This entry records a search for the biaxial strain in the (001) plane at which ScNiBi (half-Heusler) attains a mean nearest-neighbour distance of 2.6865 Å to within 0.0010 Å, using PBE in GPAW. For this question the available runs cover -2.4, -1.6, -0.8 and 0 % only.

The search begins at 0 %, where the result is 2.7064 Å. So far the result is too high. It is known that stretching a crystal usually moves its atoms apart, so -1.6 % is the natural next step, and it gives 2.6869 Å. This result lies within the tolerance, and the search ends.